Among 13 crystals that contain aluminium, we seek a crystal whose band gap equals 5.68 eV to within 0.20 eV. Candidates are calculated one after the other with B3LYP, using VASP 6.6.1. All calculations use structures relaxed beforehand with LDA.

The following table lists the candidates together with the mean atomic mass of each, already known.

```
candidate            mean atomic mass (u)
Al3InN4 (Pmmm)                         31
ScAlGa2In2N6 (P1)                      44
MgSc2ZnAl2O8 (Imm2)                    26
ScAlN2 (P-6m2)                         25
ScAl2GaO6 (R3)                         26
AlGaInN3 (P2_1)                        42
ScAl2InN4 (Pmmm)                       34
ScZnAlO4 (Imma)                        29
ScAlMgO4 (Imma)                        23
AlGa2N3 (P3m1)                         35
ScAlGaInO6 (R3)                        35
Al3GaAsP3 (R3m)                        40
Sc2AlInN4 (Pmmm)                       36
```

Earlier results for crystals that contain aluminium show that those with a higher mean atomic mass mostly have a smaller band gap. This guides the choice of the next candidate.

The first calculation, for Al3GaAsP3, yields a band gap of 2.69 eV. This is too low, so a crystal with a lower mean atomic mass is taken next: ScAl2GaO6, with a mean atomic mass of 26 u. It gives 7.01 eV. Too high a result calls for a higher mean atomic mass. The candidate Al3InN4, at 31 u, gives 4.48 eV. A straight line through the two latest results reaches the target at a mean atomic mass near 29 u. With 29 u, ScZnAlO4 is the nearest remaining candidate and gives 5.78 eV. With this result the search among the crystals is complete, after four runs.